# A wanted density for ZnS (R3m), reached by changing the biaxial strain in the (11-20) plane

Goal: the biaxial strain in the (11-20) plane at which the density of ZnS (R3m) reaches 4.080 g/cm³, within 0.010 g/cm³. Calculations use PET-OMat-S in UPET. The available settings are -1.5, 0, +1.5 and +3 %. No others can be run.

The first run is at 0 %. It gives 4.003 g/cm³. The value so far is too low. It is known that stretching a crystal usually lowers its density. So the next setting is -1.5 %. It gives 4.078 g/cm³. The value is within the tolerance. The target was 4.080 g/cm³. Runs made: two runs.